## Density across crystals that contain tantalum: locating a wanted value

We look for a crystal among 11 crystals that contain tantalum with a density of 9.4 g/cm³, to within 0.3 g/cm³. Each candidate is calculated separately, using PET-MAD-S 1.6 in UPET 0.3.1. The following table gives the known mean atomic mass of each candidate.

| candidate | mean atomic mass (u) |
|---|---|
| TaNbW2Si8 (P-1) | 72 |
| Ta2W2CN (P2/m) | 126 |
| TaWCN (Pmm2) | 98 |
| CaTa3Pb2O9 (P4/mmm) | 76 |
| TaNb2C3 (P-3m1) | 67 |
| Ta3Nb3Al2 (Pmm2) | 109 |
| TaFeP (Pnma) | 89 |
| TaAlC2 (R-3m) | 58 |
| TaW (Imma) | 182 |
| Li2ScTa (Pmm2) | 60 |
| Zr3TaC4 (Pm-3m) | 63 |

Among crystals that contain tantalum, a higher mean atomic mass has mostly gone with a higher density in earlier results, and the search uses this to choose the next candidate. Our first calculation, for Ta2W2CN, gives a density of 16.2 g/cm³. Since the value is too high, we pick Li2ScTa, whose mean atomic mass is lower at 60 u. The calculation gives 5.3 g/cm³. The linear estimate from the last two results is a mean atomic mass of about 85 u. We take TaFeP, the nearest candidate left with 89 u, and obtain 11.9 g/cm³. Fitting a straight line to the last two results places the target at a mean atomic mass of about 78 u. CaTa3Pb2O9, at 76 u, is the closest of those left, and its result is 9.6 g/cm³. That settles it after four runs: this crystal is the one we were looking for.